The aim of this search is to find the strain along [010] under uniaxial stress at which the volume per atom of NbMo3 (Cmmm) reaches 16.30 Å³, within 0.01 Å³. Each run is a PET-OMat-S calculation in UPET 0.3.1. Calculations are possible at -2, -1, 0, +1 and +2 %. Settings in between these values are not covered.

Starting at +2 %, the calculation returns 16.48 Å³.

The next setting follows from the fact that stretching a crystal usually gives it more volume. Since the value so far is too high, the run is made at +1 %, and the result is 16.42 Å³.

A linear estimate from the last two results places the target near -1.0 %. The next run is therefore at -1 %, the closest setting available, and it gives 16.30 Å³.

This result is within the tolerance, so the search ends here.